We are looking among 10 crystals that contain selenium for one with a band gap of 2.559 eV, give or take 0.090 eV. Each candidate is calculated separately with rSCAN in GPAW 26.7.0. We used structures already relaxed with r2SCAN and did not relax them again. Here is the mean atomic mass of every candidate, which we know beforehand.

| candidate | mean atomic mass (u) |
|---|---|
| HgSe (zinc blende) | 139.78 |
| Zn4SeS3 (Pm) | 54.58 |
| Ir3Te2Se4 (Cm) | 127.53 |
| Na2Se (antifluorite) | 41.65 |
| ZnHgTeSe (R3m) | 118.14 |
| Zn7HgTe7Se (Pm) | 101.90 |
| TaCu3Se2S2 (Cmm2) | 74.21 |
| Hg4Se3S (P-43m) | 133.92 |
| ZnCdSe2 (P3m1) | 83.93 |
| IrSe2 (C2/m) | 116.72 |

For crystals that contain selenium, earlier results point to a pattern: when the mean atomic mass is higher, the band gap is mostly smaller. We choose candidates with that in mind.

For Zn7HgTe7Se, the first candidate, the band gap is 0.982 eV. Below the target, so a lower mean atomic mass is next: Zn4SeS3 with 54.58 u. Result: 2.369 eV. A straight line through the last two results puts the target at a mean atomic mass of about 48.10 u. The nearest remaining candidate is Na2Se, at 41.65 u, and it gives 2.602 eV. That is close enough to 2.559 eV. This crystal is the answer, and the search took three runs.